Among 15 crystals of two elements, we look for one with a density of 8.274 g/cm³, to within 0.400 g/cm³. Calculations use PBE in CP2K, one candidate per run. For each candidate, the mean atomic mass is known in advance:

| candidate | structure | mean atomic mass (u) |
|---|---|---|
| TiO | C2/m | 31.93 |
| GeO2 | P6_222 | 34.88 |
| NbW | Cmme | 138.37 |
| PtS | NiAs type | 113.57 |
| TiO2 | P6_3/mmc | 26.62 |
| TaS4 | P4/mcc | 61.84 |
| SiC | NiAs type | 20.05 |
| PtGe | zinc blende | 133.86 |
| Ta2Ni | antifluorite | 140.20 |
| MgTe2 | Pa-3 | 93.17 |
| Pt2Si | P-62m | 139.41 |
| NbRu | R-3m | 96.99 |
| ZrSe2 | P4_2/nmc | 83.06 |
| V3Sn | P6_3/mmc | 67.88 |
| MoAs | I4_1md | 85.44 |

The choice is guided by earlier results for crystals of two elements, where a higher mean atomic mass mostly went along with a higher density.

We start with TiO. Its density comes out as 4.878 g/cm³.

That's too low, so next is a crystal with a higher mean atomic mass: V3Sn, at 67.88 u. It gives 7.096 g/cm³.

A straight line through the last two results puts the target at a mean atomic mass of about 86.97 u. Of the remaining candidates, MoAs comes closest, with 85.44 u, and gives 8.551 g/cm³.

This crystal meets the target, and the search ends after three runs.